### Matching a wanted density of states at the Fermi level within crystals of four elements

Which of 14 crystals of four elements has a density of states at the Fermi level of 0.533 states/eV per atom, within 0.030 states/eV per atom? The density of states at the Fermi level is calculated with LDA (VWN) in FLEUR, one candidate at a time. The crystal structures had been relaxed with PBEsol before these calculations. The known mean atomic mass of the candidates is as follows.

```
candidate    structure  mean atomic mass (u)
Ta3Pt3SiGe2        P-6                144.60
HfVCoSi2         I-4m2                 68.91
Ta3Co3SiGe2        P-6                 99.22
La2MnCoPb2       P-4m2                134.35
TaNbVC3           P3m1                 60.14
TaVMoC3           P3m1                 60.65
Lu2TiCoO6        Fm-3m                 55.27
Gd2MnCoPb2       P-4m2                140.46
Ta3Ni3SiGe2        P-6                 99.14
Ta3Ru3SiGe2        P-6                113.27
Ta3Ir3SiGe2        P-6                143.65
Mn2AlGaGe2        P4mm                 58.64
Y2MnCoPb2        P-4m2                117.68
La2TiCoO6        Fm-3m                 48.06
```

Earlier results for crystals of four elements show that those with a higher mean atomic mass mostly have a higher density of states at the Fermi level. This guides the choice of candidate.

First comes Ta3Ru3SiGe2. Its result is 0.715 states/eV per atom.

This is too high. So a crystal with a lower mean atomic mass is next: Ta3Ni3SiGe2, with a mean atomic mass of 99.14 u. It gives 0.879 states/eV per atom.

The result for Ta3Ni3SiGe2 moved away from the target. This goes against the rule of thumb. So the mean atomic mass is not all that counts. The search goes on. Since the result is too high, Lu2TiCoO6 comes next. Its mean atomic mass of 55.27 u is lower. The calculation gives 0.251 states/eV per atom.

The last two results define a straight line. It meets the target at a mean atomic mass of about 74.97 u. HfVCoSi2, at 68.91 u, is nearest among those left. It yields 0.680 states/eV per atom.

The last two results suggest, on a straight line, a mean atomic mass of about 64.24 u. So TaVMoC3 comes next, with 60.65 u. It gives 0.519 states/eV per atom.

This is the answer. TaVMoC3 reaches 0.519 states/eV per atom and meets the target after five runs.